**Selecting from aluminium vacancies in crystals that contain phosphorus by defect formation energy**

Among 10 aluminium vacancies in crystals that contain phosphorus, we seek one with a defect formation energy of 4.236 eV ± 0.090 eV, computing candidates in turn with PBEsol using GPAW. Earlier calculations give the outward shift of the neighbours of each candidate:

| candidate | crystal structure | defect | mean outward shift of neighbours (Å) |
|---|---|---|---|
| Al2AsP | R3m | Al vacancy (next to 3 As and 1 P), cell of 27 atoms | -0.2 |
| Al5As4P | I-4 | Al vacancy (next to 4 As), cell of 29 atoms | -0.2 |
| Al4As3P | Pmm2 | Al vacancy (next to 4 As), −2.4% biaxial strain in the (001) plane, cell of 31 atoms | -0.3 |
| AlP | I-4m2 | Al vacancy, −2% biaxial strain in the (001) plane, cell of 31 atoms | -0.3 |
| Al5As3P2 | Cm | Al vacancy (site 2 of 5), cell of 29 atoms | -0.2 |
| AlInP2 | P-4m2 | Al vacancy, cell of 31 atoms | -0.2 |
| Al4AsP3 | Cm | Al vacancy (site 2 of 4), cell of 31 atoms | -0.1 |
| Na3AlP2 | Ibam | Al vacancy, cell of 23 atoms | 0.1 |
| AlBP2 | R3m | Al vacancy, cell of 27 atoms | -0.3 |
| Al2SbP | P-4m2 | Al vacancy, cell of 31 atoms | -0.3 |

For aluminium vacancies in crystals that contain phosphorus, earlier results link a larger outward shift of the neighbours mostly to a higher defect formation energy. This guides the selection.

The Al vacancy in Al4AsP3 is tried first, with a defect formation energy of 5.188 eV.

This is too high, so a crystal with a smaller outward shift of the neighbours follows: the Al vacancy in Al2AsP (-0.2 Å), giving 4.196 eV.

This is the crystal sought, found after two runs.